Calculations with MACE-MPA-0 in MACE are used to find the share of Zr replaced by Y at which ZrO2 (C2/m) has a lattice parameter c of 7.2474 Å, within 0.0070 Å. Runs are restricted to 0, 8.33, 12.5 and 25 %.

The first run, at 0 %, gives 7.1134 Å. 8.33 % was chosen next and gave 7.1942 Å. It was selected because the first run, made at an extreme setting, gave a value that was too low, which leaves only the settings on one side.

By linear estimate, the target should be reached at about 13.8 %. The next run is therefore made at 12.5 %, which gives 7.2282 Å. The change was in the right direction but too small. A further step to 25 % is made and gives 7.2474 Å. The tolerance is met, and the search is concluded after four runs.